Runs with PBEsol in GPAW were made to find the pressure at which Cd (hcp) had a maximum zone-centre phonon frequency without LO shift of 105.5 cm⁻¹, within 1.0 cm⁻¹. Only the settings 0, 2, 4 and 6 GPa were available for the runs.

Starting at 4 GPa, the calculated value was 125.8 cm⁻¹. The value was above the target. Since one run gave no direction, a second run followed at 2 GPa, giving 116.8 cm⁻¹. A straight line through the last two runs reached the target at about -0.5 GPa. The nearest setting available was 0 GPa, which gave 105.1 cm⁻¹. With the result within the tolerance around the target of 105.5 cm⁻¹, the search was complete after three runs.